## Matching a wanted longitudinal speed of sound among crystals of space group I4/mmm

This search runs through 9 crystals of space group I4/mmm, one PET-OMat-S calculation in UPET at a time, until a longitudinal speed of sound of 5.945 km/s, within 0.200 km/s, turns up. For each candidate, the table lists the mean atomic mass, which is known beforehand.

```
candidate    mean atomic mass (u)
MnFeNi2                     57.04
Al2FeNi5                    50.41
Ba2Cu3As2O2                 71.90
CrCd2O4                     48.69
Ta2Nb2C3                    83.39
Sc2GaN3                     33.61
YAl8Ni4                     41.50
Cu4Ag3                      82.54
HfBe12                      22.05
```

For crystals of space group I4/mmm, earlier results link the two properties in opposite directions: where the mean atomic mass is higher, the longitudinal speed of sound is mostly lower. That pattern steers the search.

Ba2Cu3As2O2 goes first, with a longitudinal speed of sound of 4.233 km/s.

The result falls short. The next candidate, Al2FeNi5, has a lower mean atomic mass of 50.41 u and yields 6.024 km/s.

That matches the target of 5.945 km/s, and the search ends after two runs.